One by one, 14 crystals of space group Pmm2 are calculated with PET-OMat-S in UPET 0.3.1, with the goal of finding an estimated Vickers hardness of 6.62 GPa within 0.09 GPa. The mean nearest-neighbour distance of every candidate is already known from earlier calculations and is collected below.

```
candidate	mean nearest-neighbour distance (Å)
In4SbP2N	2.4286
AlIn3SbAsP2	2.5518
Ga2InBSb4	2.5968
Ga5InP6	2.3972
Ga4SbAs3	2.5168
Al2In2As3P	2.4986
AlIn5As6	2.6110
AlGaIn2Sb3As	2.6698
Al4SbAsP2	2.4531
Al3InSbAsP2	2.4749
Ga4In4Sb5As3	2.6645
In6Sb5P	2.7776
AlGaIn2SbAs3	2.5789
AlGaIn2P4	2.4439
```

For crystals of space group Pmm2, earlier results indicate that the estimated Vickers hardness is mostly lower where the mean nearest-neighbour distance is larger. This relation helps in choosing which candidate to try.

For AlIn5As6, the first candidate, the calculated estimated Vickers hardness is 4.15 GPa. Since the value is too low, we move to a crystal with a smaller mean nearest-neighbour distance, namely Ga5InP6 at 2.3972 Å. Its result is 6.67 GPa. The search thus ends with this crystal, which matches the target of 6.62 GPa within the tolerance. In total it took two runs.